Target: a volume per atom of 28.64 Å³ for In2SeS (P-6m2), within 0.06 Å³, to be reached by adjusting the biaxial strain in the (0001) plane. Runs use PBE+D3(BJ) in CP2K. Runs are possible only at -1.5, -0.75, 0, +0.75 and +1.5 %.

Run one is at 0 % and gives 28.05 Å³. Stretching a crystal usually gives it more volume. With the current value too low, that points to +0.75 %, which gives 28.34 Å³. The last two runs give a linear estimate of about +1.53 %. Nearest available: +1.5 %, with 28.61 Å³. Target reached within the tolerance after three runs, so no further runs are needed.